The question considered here is which pressure brings the mean nearest-neighbour distance of ZnSnS2 (P-6m2) to 2.4284 Å, to within 0.0005 Å. It is answered by calculations in VASP with rev-vdW-DF2. Runs were possible at 0, 0.5, 1 and 1.5 GPa only, and the discussion below is confined to these settings.

The search begins at 0 GPa, where the result is 2.4390 Å. At 1 GPa, the calculation gives 2.4322 Å. This setting was selected because the preceding value was too high and because pressure usually brings the atoms closer together. Drawing a straight line through the two most recent results, the target would be met at approximately 1.56 GPa. The calculation is therefore made at 1.5 GPa, the nearest available setting, and gives 2.4287 Å. The result agrees with the target of 2.4284 Å to within the tolerance, so no further runs are required.